**Pressure as a control on the density of ScN (rock salt)**

For ScN (rock salt), the question is which pressure yields a density of 4.418 g/cm³ within 0.006 g/cm³. Calculations with r2SCAN, carried out in the unnamed code, provide the answer. Calculations are available only at the following settings: 0, 2, 4 and 6 GPa.

The first run, at 0 GPa, gives 4.303 g/cm³.

The current value is too low, and the physics offers a clear guide here: pressure raises the density. Following this, the search turns to 2 GPa, where the value is 4.343 g/cm³.

From a linear estimate based on the last two runs, the target should lie near 5.8 GPa. A run at the nearest available setting, 6 GPa, gives 4.420 g/cm³.

This meets the target of 4.418 g/cm³ within the tolerance, which concludes the search after three runs.

Taken together, the runs described above are shown in the table that follows, in the order they were completed.

| pressure (GPa) | density (g/cm³) |
|---|---|
| 0 | 4.303 |
| 2 | 4.343 |
| 6 | 4.420 |